### Selection from crystals that contain phosphorus by minimum direct gap

Among 10 crystals that contain phosphorus, the aim is a minimum direct gap of 0.25 eV (tolerance 0.05 eV). Candidates are calculated one by one using LDA in FLEUR. These calculations start from structures relaxed with r2SCAN. The table lists each candidate with its known mean atomic mass.

| candidate | structure | mean atomic mass (u) |
|---|---|---|
| Al2SbP | P3m1 | 52 |
| K4HgP2 | R-3m | 60 |
| B2PN | R3m | 17 |
| Al3BP2N2 | P-4m2 | 23 |
| Li3P | P6_3/mmc | 13 |
| AlIn5As2P4 | P3m1 | 73 |
| MgSiP2 | I-42d | 29 |
| GaInP2 | P3m1 | 62 |
| InP | zinc blende | 73 |
| Ga4As3P | Amm2 | 67 |

Prior data on crystals that contain phosphorus link a higher mean atomic mass with a smaller minimum direct gap in most cases. This relation directs the search.

The first candidate is Ga4As3P, with a minimum direct gap of 0.52 eV. To lower the result, the search moves to a higher mean atomic mass with AlIn5As2P4 (73 u), which gives 0.24 eV. This is the crystal sought, and the search ends after two runs.